# Search over biaxial strain in the (0001) plane for a chosen volume per atom of SiC (R3m)

I search for the biaxial strain in the (0001) plane that gives SiC (R3m) a volume per atom of 10.35 Å³ (tolerance 0.03 Å³), calculating with PET-OMat-S in UPET. Runs are possible at -1.5, -0.75, 0, +0.75 and +1.5 % only, so I have to work with those points.

Run 1, at 0 %, gives 10.49 Å³. The last result is too high, and stretching a crystal usually gives it more volume. I therefore chose -1.5 % as the next setting. Result: 10.21 Å³.

Drawing a straight line through the last two results, I expect the target near -0.75 %. I run the closest setting, -0.75 %, and get 10.35 Å³. Close enough to 10.35 Å³. I stop the search after three runs.